Which thickness of a hydrogen-capped film with (0001) faces gives Si (P6_3/mmc) a band gap of 1.13 eV, within 0.03 eV, is the question here, and calculations with WC in GPAW settle it. Before these calculations, the crystal structures had been relaxed with PBE. We restrict the runs to 6.4, 9.5, 12.7 and 15.9 Å, and no intermediate settings are computed.

Starting at 9.5 Å, we find 0.80 eV. This is too low, and a single run does not show which way to go, so a second run follows at 6.4 Å. It gives 1.13 eV. With this result inside the tolerance, the search concludes.